The formation energy is calculated with PBEsol in VASP for one candidate at a time, until one of 12 crystals that contain lanthanum gives -2.9826 eV/atom within 0.1000 eV/atom.

The following table gives the mean atomic mass of each candidate, known in advance.

```json
[
  {"candidate": "LaTi2BiO6", "structure": "Pmm2", "mean atomic mass (u)": 53.96},
  {"candidate": "La3Lu3Ga2O10", "structure": "Fmm2", "mean atomic mass (u)": 68.95},
  {"candidate": "LaPd", "structure": "Cmcm", "mean atomic mass (u)": 122.66},
  {"candidate": "La2Fe3Ru3Si4", "structure": "P2/m", "mean atomic mass (u)": 71.74},
  {"candidate": "LaHfN2", "structure": "R-3m", "mean atomic mass (u)": 86.35},
  {"candidate": "LaRu4P12", "structure": "Im-3", "mean atomic mass (u)": 53.82},
  {"candidate": "LaNbCoAu", "structure": "Amm2", "mean atomic mass (u)": 121.93},
  {"candidate": "LaScTa2O8", "structure": "Cm", "mean atomic mass (u)": 56.15},
  {"candidate": "La2CuAuSe4", "structure": "Pma2", "mean atomic mass (u)": 106.78},
  {"candidate": "LaTlS2", "structure": "R-3m", "mean atomic mass (u)": 101.85},
  {"candidate": "LaSc2BiO6", "structure": "I-42m", "mean atomic mass (u)": 53.38},
  {"candidate": "LaIr3B2", "structure": "P6/mmm", "mean atomic mass (u)": 122.86}
]
```

In choosing among the candidates, use is made of the observation that, for crystals that contain lanthanum, a higher mean atomic mass mostly goes with a higher formation energy. A formation energy of -1.3040 eV/atom is obtained for La2CuAuSe4, the first candidate. Too high. A lower mean atomic mass is chosen next, that of La3Lu3Ga2O10 (68.95 u), which yields -2.9162 eV/atom. With two runs made in total, this crystal is identified as the one sought.